The task is to find, among 11 sulfur-doped crystals, a crystal whose substitution energy is 2.6 eV to within 0.2 eV. The substitution energy is computed with PBEsol in the unnamed plane-wave code, one crystal after another.

Previous calculations have already given the change in volume per atom of all candidates, summarised below.

```
candidate     crystal structure                     defect  change in volume (%)
Ca2PtO4                    Pbam  S-doped, cell of 28 atoms                   4.2
Ga6In2Sb3As5               P3m1  S-doped, cell of 48 atoms                   0.3
MgSiP2                    I-42d  S-doped, cell of 40 atoms                  -0.5
RuO3                     P6_322  S-doped, cell of 24 atoms                   3.9
Sc3Ga2InN6                 P3m1  S-doped, cell of 48 atoms                   2.4
Pd3P                       Pnma  S-doped, cell of 32 atoms                   0.3
VO2                    P4_2/mnm  S-doped, cell of 24 atoms                   5.0
Zr2HfTiO8                    P2  S-doped, cell of 48 atoms                   0.8
GaCuO2                   Pna2_1  S-doped, cell of 32 atoms                   3.2
Ga2In5As5P2                 R3m  S-doped, cell of 42 atoms                   0.3
TaP                      I4_1md  S-doped, cell of 36 atoms                  -0.3
```

In earlier work on sulfur-doped crystals, crystals with a larger change in volume per atom mostly had a higher substitution energy. We rely on this trend, within sulfur-doped crystals, to pick the next candidate. Starting with S-doped Ga2In5As5P2, we find a substitution energy of -0.1 eV. As the value falls short of the target, the next candidate is chosen with a larger change in volume per atom. This is S-doped RuO3 (3.9 %), which yields 0.7 eV. The result is below target, so S-doped VO2, with a larger change in volume per atom of 5.0 %, is next. It gives 3.9 eV. A straight line through the last two results puts the target at a change in volume per atom of about 4.6 %. Of the crystals left, S-doped Ca2PtO4 comes nearest (4.2 %), and it gives 1.6 eV. So the search finds nothing. Taken together, the results and the search rule say the change in volume per atom of the wanted crystal should lie between 4.2 % and 5.0 %. When we check the candidates still left, none lies in that range. For the record, the best result was 1.6 eV, for S-doped Ca2PtO4.